Which of 9 crystals of space group P4/mmm that contain boron has a Young's modulus of 296.10 GPa, within 6.00 GPa? We calculate the Young's modulus for one candidate at a time, using PBEsol in the unnamed plane-wave code.

We start from values found in earlier calculations. The following table gives the volume per atom for each candidate.

```
candidate,volume per atom (Å³)
TiVB2,10.35
HfTiB2,12.59
ZrVB2,11.93
Pt2B,12.78
ZrTaB2,12.92
LaCd2Ru2B,17.91
TiTaB2,11.59
HfVB2,11.64
ZrHfSiB,16.45
```

We can make use of earlier results for crystals of space group P4/mmm that contain boron. In those, the volume per atom and the Young's modulus mostly move in opposite directions, so a larger volume per atom points to a lower Young's modulus.

First in line is ZrHfSiB. The calculated Young's modulus is 186.12 GPa. That is too low, so next we pick a crystal with a smaller volume per atom: ZrVB2, at 11.93 Å³. It gives 283.42 GPa. A straight line through the last two results puts the target at a volume per atom of about 11.34 Å³. Of the crystals left, TiTaB2 comes nearest, with 11.59 Å³. It gives 341.20 GPa. Too high. To bring the value down, we move to a larger volume per atom. The next candidate is HfVB2 with 11.64 Å³, and it gives 296.76 GPa. This is within the tolerance of the target, so this crystal is the one we were looking for.